The aim is to find the biaxial strain in the (0001) plane for which Zr3Si3N8 (R3) has a band gap of 2.43 eV, with a tolerance of 0.01 eV. Each run is a calculation with vdW-DF-C09 in SIESTA. All crystal structures were first relaxed with PBEsol, and the calculations were then done on those structures. Keep in mind that runs exist for -2.4, -1.2, 0, +1.2 and +2.4 % only.

Starting at -1.2 %, we obtain 2.45 eV. This value is too high. With only one run we cannot tell in which direction to move, so we try 0 % next and get 2.40 eV. The target of 2.43 eV lies between the results for -1.2 % and 0 %, two neighbouring settings, and neither comes close enough. The best available is -1.2 % at 2.45 eV. Interpolating linearly between them puts the target at roughly -0.7 %.